### Search over biaxial strain in the (010) plane for a target density of SnO (Pmn2_1)

Calculations with r2SCAN+rVV10 in VASP are used to find the biaxial strain in the (010) plane at which the density of SnO (Pmn2_1) comes to 5.921 g/cm³, within 0.020 g/cm³. Runs are possible at -3, -2, -1 and 0 % and at no other settings.

A first run was made at -1 %, giving 6.025 g/cm³. The value obtained so far is too high. Since stretching a crystal usually lowers its density, the next run is made with 0 %, which gives 5.922 g/cm³. The value is accepted, since it falls within the tolerance of the target. The search ends after two runs.